A crystal with a chosen formation energy from among crystals of three elements

Using VASP 6.6.1 with PBE+U, we calculate the formation energy of 12 crystals of three elements, one at a time, until one reaches -0.512 eV/atom within 0.100 eV/atom.

The table below lists the volume per atom for every candidate, taken from earlier calculations.

```
candidate   structure  volume per atom (Å³)
Gd2Si3Ge         Pnma                  20.8
Ca2Mn3O5         Cmmm                  13.6
KFeF4            Cmcm                  16.0
Gd6Zn15Cd8      Fm-3m                  20.5
Fe2As2O7         C2/m                  12.8
Ni3AsF12        Im-3m                  14.4
Gd3Ho2Ga3    P6_3/mcm                  26.6
EuGa2Cu4       I4/mcm                  16.6
Eu13Mn4Hg7        R3m                  32.9
Ca4V2O9        P6_3/m                  13.2
Na3GdI6            C2                  41.6
MgCo2O3          Immm                   9.5
```

Earlier results for crystals of three elements show that those with a larger volume per atom mostly have a higher formation energy, which guides our choice among them.

The first result, for Fe2As2O7, is -1.690 eV/atom.

The result is below the target. Next is Gd2Si3Ge, with a larger volume per atom of 20.8 Å³, giving -0.475 eV/atom.

This is the crystal we were after, which completes the search.